### Which pressure sets the lattice parameter c of HfI2F2 (Cmmm) to a given value

Calculations with PBE+D3(BJ) in GPAW 26.7.0 were used to find the pressure at which the lattice parameter c of HfI2F2 (Cmmm) is 4.129 Å, within 0.003 Å. There are no runs outside 0, 0.5, 1 and 1.5 GPa, so intermediate settings cannot be checked.

I began at 0 GPa and got 4.163 Å. The last value is too high, and pressure usually shortens the lattice parameters. The next setting is therefore 1 GPa, with a result of 4.136 Å. Continuing in the same direction to 1.5 GPa gives 4.123 Å. The target of 4.129 Å falls between the results for 1 GPa and 1.5 GPa, which are adjacent settings, and both miss it by more than the tolerance. Best available: 1.5 GPa, giving 4.123 Å. A straight line between the two reaches the target near 1.27 GPa.

All runs described above, in the order they were made:

```
pressure (GPa)	c (Å)
0	4.163
1	4.136
1.5	4.123
```